I wanted to find the biaxial strain in its plane at which WTeS (single layer) has a band gap of 1.28 eV, give or take 0.01 eV, and used PBEsol in Quantum ESPRESSO to get there. Runs are only possible at -1, -0.5, 0, +0.5 and +1 %, so I'll stick to those.

My first run was at 0 %, which gives 1.25 eV.
That is too low, and one run doesn't tell me which way to go, so I made a second run at +1 %. It gives 1.15 eV.
Linearly, the last two runs point to about -0.30 %. I used -0.5 %, the nearest available setting, which comes out at 1.29 eV.
With 1.29 eV at -0.5 %, the target of 1.28 eV is met after three runs.